I look for a linear thermal expansion coefficient at 300 K of 11.68 ×10⁻⁶/K, within 0.30 ×10⁻⁶/K, among 14 crystals that contain antimony. The calculations are done with PET-OMAD-S in UPET, one crystal at a time. The table below lists the formation energy of every candidate, taken from earlier calculations.

```
candidate	structure	formation energy (eV/atom)
AlIn2Sb3	P3m1	-0.077
AlInSbAs	P3m1	-0.158
V3Sb	Pm-3n	-0.257
In2SbP	P3m1	-0.083
Sr6BiSbN2	Fm-3m	-0.985
Ga4Sb3P	P-43m	-0.156
Mg4AgPd3Sb4	P-43m	-0.537
Al2InSbP2	I-4m2	-0.261
Ti3Sb	Pm-3n	-0.440
Ga2InSb3	Imm2	-0.101
Ca3SbN	Pm-3m	-1.193
Al4Sb3P	P-43m	-0.192
Y3ScPt4Sb4	P-43m	-1.216
In3SbP2	I-4m2	-0.126
```

For crystals that contain antimony, I know from earlier results that the linear thermal expansion coefficient at 300 K mostly falls as the formation energy rises. Where I need a smaller linear thermal expansion coefficient at 300 K, I pick a candidate whose formation energy is higher. To begin, I calculate AlIn2Sb3 and obtain a linear thermal expansion coefficient at 300 K of 8.45 ×10⁻⁶/K. Too low, then. I move to Ti3Sb, whose formation energy is lower at −0.440 eV/atom, and get 11.63 ×10⁻⁶/K. This is near enough to 11.68 ×10⁻⁶/K, and I take this crystal as the one sought.